## Search over pressure for a chosen density of Mn3AlC (Pm-3m)

The aim was to find the pressure at which the density of Mn3AlC (Pm-3m) reached 6.194 g/cm³, within 0.010 g/cm³. Calculations with SevenNet-l3i5 in SevenNet 0.13.0 were used. Runs were possible only at 0, 2.5, 5 and 10 GPa.

A first calculation at 0 GPa returned 6.128 g/cm³. The value so far was too low. Since pressure raises the density, the next run used 5 GPa, which gave 6.269 g/cm³. The last two results, joined by a straight line, pointed to about 2.3 GPa. The nearest setting was 2.5 GPa, which gave 6.199 g/cm³. This was close enough to 6.194 g/cm³ to end the search. In total it took three runs.